Sought is a crystal among 12 crystals of space group F-43m whose maximum zone-centre phonon frequency without LO shift is 1394.6 cm⁻¹ (within 10.0 cm⁻¹). Candidates are calculated one after the other with PET-OMat-S, using UPET. The table below gives the known mean atomic mass of every candidate.

| candidate | mean atomic mass (u) |
|---|---|
| K2InTl | 99 |
| TaCoNiRu | 100 |
| Cr4GeS8 | 41 |
| TiAlWMo | 89 |
| Li2InTl | 83 |
| LuZrPt4 | 174 |
| BaLiTiH6 | 22 |
| FeCoNiPb | 95 |
| LiAlCo4Se8 | 64 |
| LiScAuSn | 92 |
| MnGaNiSn | 76 |
| ZrHfAlFe | 88 |

Earlier results for crystals of space group F-43m show that those with a higher mean atomic mass mostly have a lower maximum zone-centre phonon frequency without LO shift. This was used to guide the choice of candidates.

First, FeCoNiPb is tried, giving 180.5 cm⁻¹. With the result below the target, BaLiTiH6 is calculated next, as its mean atomic mass of 22 u is lower. This yields 1388.8 cm⁻¹. The search ends with BaLiTiH6, where 1388.8 cm⁻¹ is found, after two runs in all.